## Adjusting biaxial strain in the (0001) plane to reach a target band gap in NaN3 (R-3m)

For NaN3 (R-3m), we look for the biaxial strain in the (0001) plane that gives a band gap of 4.483 eV within 0.006 eV. The band gap is calculated with r2SCAN, using VASP. The available settings are -1.6, -0.8, 0, +0.8 and +1.6 %. Values between them cannot be run.

Starting at -1.6 %, the calculation gives 4.356 eV. The result of the first run, made at the edge of the range of settings, was below the target. This leaves settings on one side only. Of these, -0.8 % is run next, with the result 4.394 eV.

The linear estimate from the last two runs is about +1.07 %. At +0.8 %, the nearest available setting, the result is 4.463 eV. A linear estimate from the last two runs puts the target near +1.26 %. We use the closest available setting, +1.6 %. It gives 4.494 eV. The target of 4.483 eV lies between the results of +0.8 % and +1.6 %. These two settings are neighbours, so there is nothing left to try between them, and neither result is within the tolerance. The closer result belongs to +1.6 %, at 4.494 eV. By linear interpolation, the target would be reached at about +1.32 %.